Which of these 13 crystals that contain oxygen has a density of 6.7 g/cm³, within 0.2 g/cm³? We calculate the density one candidate at a time with LAK in VASP.

Here is the mean atomic mass of every candidate, which we know beforehand.

```
candidate,structure,mean atomic mass (u)
Sr2GaBiO6,Fm-3m,54.99
SrPbO3,cubic perovskite,68.56
BaHf2SnO6,P4/mmm,70.90
KScZr2O6,Pmm2,36.25
In2O,Pn-3m,81.88
SnPbBiSbCl2O4,Cm,79.15
K2GePbO4,C2,52.75
YSc2AlO6,R3,30.18
WPbO4,I4_1/a,75.84
W2SiGeO8,C2/m,49.70
CrSeO6,P4/mmm,28.37
Ti2SiGeO8,C2/m,27.04
KSrZrNbO6,F-43m,40.68
```

For crystals that contain oxygen, earlier results point to a pattern: when the mean atomic mass is higher, the density is mostly higher as well. We choose candidates with that in mind.

The first calculation, for WPbO4, gives a density of 8.2 g/cm³. Above the target, so a lower mean atomic mass is next: Sr2GaBiO6 with 54.99 u. Result: 6.8 g/cm³. This is the crystal we were after, found after two runs.